## Selecting among crystals of four elements by their formation energy

Among 15 crystals of four elements, we look for one with a formation energy of -1.15 eV/atom, within 0.10 eV/atom, calculating the formation energy with PBE in VASP 6.6.1 for one candidate at a time. Earlier calculations give the mean nearest-neighbour distance for every candidate, as summarised in the following table.

| candidate | mean nearest-neighbour distance (Å) |
|---|---|
| Ti2VAlO8 (I-4) | 1.818 |
| NbVCrN3 (P-62c) | 1.950 |
| Cu2Au4Pd3Sb3 (P3m1) | 2.633 |
| ZnCdSn2O4 (P4mm) | 2.165 |
| CoPtSiGe (Pmc2_1) | 2.329 |
| BaFeCO2 (P4/mmm) | 2.144 |
| YScAlN3 (Pm) | 2.153 |
| LuAl2FeO6 (R32) | 1.928 |
| NbVSiC (P4/mmm) | 2.309 |
| Al2Ga2P3N (Cm) | 2.128 |
| AlGaSbAs (Pmm2) | 2.558 |
| AlInHgO4 (R3m) | 2.022 |
| HfTiMoN3 (P3m1) | 2.172 |
| La2Pd3IrPb4 (P4mm) | 2.880 |
| InAu2SnSb2 (R3m) | 2.887 |

For crystals of four elements, earlier results indicate that the formation energy is mostly higher where the mean nearest-neighbour distance is larger. We rely on this when choosing candidates.

We begin with YScAlN3, whose formation energy comes out at -1.43 eV/atom. This is too low, so we turn to a crystal with a larger mean nearest-neighbour distance: NbVSiC, whose mean nearest-neighbour distance is 2.309 Å. It gives 0.02 eV/atom. The last two results, joined by a straight line, suggest a mean nearest-neighbour distance of about 2.183 Å. Among the remaining crystals, HfTiMoN3 with 2.172 Å is closest. Its result is -1.19 eV/atom. That result lies within the tolerance, which makes this crystal the one sought. The search took three runs in total.